The aim is to find the thickness of a film with (110) faces at which the electron affinity of GaAs (zinc blende) reaches 3.91 eV, within 0.03 eV. This is determined by calculations with PBE in GPAW 26.7.0. Results may be obtained at 4.1, 8.2, 12.2 and 16.3 Å, but not at intermediate or other settings.

The initial run is made at 4.1 Å and gives 3.53 eV. The value from the first run was too low, and that run already used an extreme setting. So the search can only go one way. 8.2 Å comes next and gives 3.74 eV. Since the last step moved toward the target without reaching it, the setting is taken further, to 12.2 Å, giving 3.89 eV. This result lies within the tolerance, and the search ended.

The following table gives all runs in order of execution.

```
thickness (Å)  electron affinity (eV)
4.1                              3.53
8.2                              3.74
12.2                             3.89
```